### Finding the biaxial strain in the (001) plane at which ZnTe (zinc blende) reaches a target minimum direct gap

Calculations with PBE0 in VASP determine at which biaxial strain in the (001) plane the minimum direct gap of ZnTe (zinc blende) reaches 2.915 eV within 0.002 eV. The calculations use structures previously relaxed with PBEsol. The accessible settings are limited to -1, -0.5, 0, +0.5 and +1 %.

The first run, at -0.5 %, gives 2.910 eV. This falls short of the target, and a single point does not show which way to move. A run at -1 % gives 2.916 eV. The result matches the target of 2.915 eV within tolerance, and no further runs are needed. By interpolation, the value would be exactly 2.915 eV at about -0.917 %.